The task is to find the strain along [0001] under uniaxial stress at which the density of FeCo2MoP2 (P-62m) reaches 7.904 g/cm³, within 0.005 g/cm³. This is determined by calculations with PBE in the unnamed code. Only the settings 0, +1, +2 and +3 % can be run.

At +2 %, the calculated value is 7.869 g/cm³. The current result is too low. Since stretching a crystal usually lowers its density, the next run uses 0 %, on the side this indicates. It gives 7.940 g/cm³. A straight line through the last two points meets the target at about +1.0 %, so the next run is at +1 %, the nearest available setting. It gives 7.905 g/cm³. This is within the tolerance, and the search ends.